Finding the pressure that gives La (hcp) a chosen Drude plasma energy

At which pressure does the Drude plasma energy of La (hcp) reach 4.834 eV, within 0.080 eV? r2SCAN calculations in the unnamed plane-wave code answer this. The set of possible settings consists of 0, 2, 4 and 8 GPa and nothing in between.

The first run, at 2 GPa, gives 5.130 eV. The value is too high. A single run cannot show the direction, so a second run at 8 GPa follows and gives 6.579 eV.

The linear estimate from the last two runs points to about 0.8 GPa. We run at 0 GPa, the closest available setting, and obtain 4.885 eV. With this run the target 4.834 eV is met within the tolerance. The search is complete after three runs.